At which share of Ta replaced by V does the lattice parameter a of TaC (rock salt) come to 4.4001 Å, within 0.0200 Å? This is determined from r2SCAN calculations carried out in the unnamed plane-wave code. The available runs are restricted to 0, 25, 50, 75 and 100 %, and no intermediate settings can be computed.

The first run, at 75 %, gives 4.2481 Å. The first result lies below the target, but the direction in which to proceed cannot be inferred from one run. At 25 %, the value is 4.4045 Å. With this result inside the tolerance, the search ends. If the runs are interpolated, exactly 4.4001 Å is reached at roughly 26.4 %.